Which share of S replaced by Te brings the formation energy of Zn6SeS5 (P-4m2) to -0.47 eV/atom, within 0.02 eV/atom? Calculations with PBEsol in the unnamed plane-wave code can answer this. Runs are possible at 0, 40, 60, 80 and 100 % and at no other settings.

At 100 %, the calculation gives -0.43 eV/atom. With the first run at the end of the available range giving a value that is too high, all remaining settings lie on one side of it. Of these, 80 % is tried next and gives -0.48 eV/atom. With the result inside the tolerance, the search stops at this point. Exactly -0.47 eV/atom would be expected at about 84.0 %, by interpolation between the runs.